For Al2AsP (Pmn2_1), we look for the biaxial strain in the (001) plane that brings the minimum direct gap to 2.388 eV, allowing a tolerance of 0.005 eV. Each run is a G0W0@PBE calculation in VASP 6.6.1. All structures had first been relaxed with PBEsol, and the calculations were then done on those structures. Keep in mind that runs are possible at -0.8, 0, +0.8 and +1.6 % and at no other settings.

We begin at 0 %, which gives 2.415 eV. This is too high, and a single run does not tell us which way to go, so we make a second run at -0.8 %. It gives 2.442 eV. A straight line through the last two runs reaches the target at about +0.80 %. The nearest setting available is +0.8 %, which gives 2.385 eV. Since this falls within the tolerance, the search ends after three runs.